The search looks among 10 crystals of two elements for one with a linear thermal expansion coefficient at 300 K of 12.3 ×10⁻⁶/K, to within 0.3 ×10⁻⁶/K. Candidates are calculated one after the other with r2SCAN in VASP 6.6.1.

Earlier calculations give the shear modulus of each candidate, as listed below.

```
candidate        shear modulus (GPa)
TaMo (Cmmm)                    79.30
SiSe2 (I-42d)                  17.37
CaSi2 (P4_332)                 26.15
VMo3 (Fm-3m)                  107.73
YAl (CsCl type)                39.29
Al3Pd5 (Cmmm)                  69.47
SrS (rock salt)                35.15
Al2O3 (R-3c)                  168.37
SiC (P6_3mc)                  204.36
MnFe (P4/mmm)                 163.61
```

For crystals of two elements, earlier results suggest that the linear thermal expansion coefficient at 300 K is mostly smaller where the shear modulus is higher. The choice of candidates follows this trend.

Starting with SrS, the linear thermal expansion coefficient at 300 K comes out at 12.9 ×10⁻⁶/K. The result is above the target. The next candidate, YAl, has a higher shear modulus of 39.29 GPa and gives 12.4 ×10⁻⁶/K. This is the crystal the search was looking for, found after two runs.